### Finding the biaxial strain in the (001) plane that gives CrMoO6 (Amm2) a wanted effective electron mass

The question here concerns CrMoO6 (Amm2): what biaxial strain in the (001) plane brings its effective electron mass to 0.924 mₑ, give or take 0.007 mₑ? Calculations with LAK, carried out in VASP 6.6.1, provide the answer. Before these calculations, the crystal structures had been relaxed with a different method, namely r2SCAN. The calculations, however, can only be carried out at -1.5, -0.75, 0, +0.75 and +1.5 %, and at no other settings.

The search opens with a run at +0.75 %, and the result is 0.948 mₑ. So far the value is above the target. To learn which way to go, we make a second run at 0 %, and it returns 0.977 mₑ. From the last two points, a straight line hits the target at about +1.37 %. Running at +1.5 %, as close as the settings allow, yields 0.926 mₑ. This meets the target of 0.924 mₑ within the tolerance, and so the search is finished.